On the number of layers required for a given mean nearest-neighbour distance of AuBr (P4_2/ncm)

Calculations with r2SCAN+D3(BJ), performed in the unnamed plane-wave code, are used to determine the number of layers at which AuBr (P4_2/ncm) attains a mean nearest-neighbour distance of 2.473 Å, to within 0.001 Å. The set of settings at which calculations were possible is limited to 1, 2, 3 and 5 layers.

The search begins at 2 layers, where the value obtained is 2.478 Å. As the value is too high and the direction of change is not yet known, a further calculation is performed at 5 layers. It gives 2.473 Å. This lies within the tolerance around the target of 2.473 Å, and the search ends after two runs.